Calculations with PBEsol in VASP were used to find the biaxial strain in the (0001) plane at which the strain normal to the plane of MgZn4Cd3O8 (P3m1) came to 2.1 %, to within 0.2 %. Runs were available for -2, -1, +1 and +2 %, and only for these.

The search began at +2 %, which gave -2.2 %.

It is known that a crystal that is stretched in a plane usually gets thinner across it. With the value too low, +1 % was chosen next and gave -1.1 %.

The straight line through the last two points crossed the target at about -1.9 %. At -2 %, the nearest setting, the result was 2.1 %.

With this the target of 2.1 % was met within the tolerance, and the search stopped.

All runs are collected in the table below, in the sequence in which they were performed.

| strain (%) | normal strain (%) |
|---|---|
| 2 | -2.2 |
| 1 | -1.1 |
| -2 | 2.1 |